# Finding the share of Au replaced by Pd that brings Au (bcc) to a chosen volume per atom

We look for the share of Au replaced by Pd that brings the volume per atom of Au (bcc) to 17.30 Å³, within 0.10 Å³, using PBE calculations in VASP. Only the settings 0, 25, 50, 75 and 100 % are available for calculation.

Starting at 50 %, we get 16.67 Å³. That is too low, and one run does not show which way to go, so we try 75 %. It gives 16.04 Å³. A straight line through the last two runs reaches the target at about 25 %. The nearest available setting is 25 %, and it gives 17.34 Å³. The value falls inside the tolerance around the target, which ends the search after three runs.